At which pressure does the density of AlB3N4 (Pmm2) reach 2.62 g/cm³, within 0.01 g/cm³? LDA calculations in CP2K answer this. Only 0, 1, 2, 3 and 4 GPa are available as settings for the runs.

The first run, at 0 GPa, gives 2.39 g/cm³. The current result is too low. Because pressure raises the density, the step goes to 1 GPa. It gives 2.46 g/cm³.

A straight line through the last two runs reaches the target near 3.3 GPa. The nearest available setting is 3 GPa, which gives 2.58 g/cm³. From a straight line through the last two points, the target lies at about 3.7 GPa. At 4 GPa, the nearest available setting, the run gives 2.62 g/cm³. The result is close enough to 2.62 g/cm³, and the search ends here.